Goal: find, among 11 crystals that contain cobalt, one with a formation energy of −0.4401 eV/atom (±0.0300 eV/atom). Each candidate is calculated in turn with PBEsol in VASP 6.6.1. The table gives the mean atomic mass, known beforehand for all candidates.

```
candidate,structure,mean atomic mass (u)
GdCo5,P6/mmm,75.3
MnFe2Co8Pt,Pmm2,69.4
Fe3Co3Pb2C2,P-4m2,78.3
Fe3Co4Pd,Pm,63.7
CdCo2SnO6,R3,44.5
Mn2Al3Co,P4/mmm,41.6
Mn3Al2Co3N2,Pmmm,42.4
Al7Co4CuRh2,Amm2,49.6
VCo2Ir2Ge,P-6m2,104.3
Al2Co3Ir3,P-6m2,100.9
TiAlCoNi,Pmmm,48.1
```

The choice uses a trend from earlier results for crystals that contain cobalt: where the mean atomic mass is higher, the formation energy is mostly higher too.

First candidate Al2Co3Ir3, result −0.2390 eV/atom. Too high. A lower mean atomic mass should help, so Fe3Co3Pb2C2 (78.3 u) comes next and yields 0.1895 eV/atom. That went against the rule of thumb: Fe3Co3Pb2C2 is further from the target, so more than the mean atomic mass matters. Since the value is too high, the next candidate is Mn3Al2Co3N2, whose mean atomic mass is lower (42.4 u). Result: −0.4354 eV/atom. That is the one, so no further candidates need to be checked.